Target: a strain normal to the plane of 0.8 % for SnSiO4 (Cmmm), within 0.1 %. The setting varied is biaxial strain in the (100) plane, and each run uses PBE in VASP. Calculations are restricted to -1.6, -0.8, +0.8 and +1.6 %, with no values in between.

First run: 0.4 % at -0.8 %. The value so far is too low. Since a crystal that is stretched in a plane usually gets thinner across it, the next setting is -1.6 %, which gives 0.8 %. That is close enough to 0.8 %, and the search finishes here.